A sequence of runs with PET-OMAD-S in UPET is carried out to identify the pressure at which the density of MgS (rock salt) equals 2.70 g/cm³ within 0.01 g/cm³. The settings considered here are restricted to 0, 2.5, 5 and 10 GPa.

Starting at 2.5 GPa, the calculation gives 2.78 g/cm³.
It is known that pressure raises the density. With the current value too high, the calculation was therefore repeated at 0 GPa, which yielded 2.70 g/cm³.
The result is therefore sufficiently close to the target of 2.70 g/cm³, and no further runs were needed.